This section determines the biaxial strain in the (0001) plane at which BaSrTi2O6 (R3m) attains a band gap of 2.41 eV, within 0.01 eV, using PBE calculations carried out in Quantum ESPRESSO 7.5. Calculations are available at -3, -2, -1 and 0 % and at no other settings.

At -2 %, the starting point, the result is 2.29 eV. The value falls short of the target, but one run alone does not reveal which way the setting should change. A second run at -3 % gives 2.21 eV.

Because that step led away from the target, the next run goes to the other side, at -1 %. It gives 2.36 eV. A linear estimate from the last two results puts the target near -0.3 %. The closest setting that can be used is 0 %, where the result is 2.41 eV. That is close enough to the target of 2.41 eV, so no further run is needed.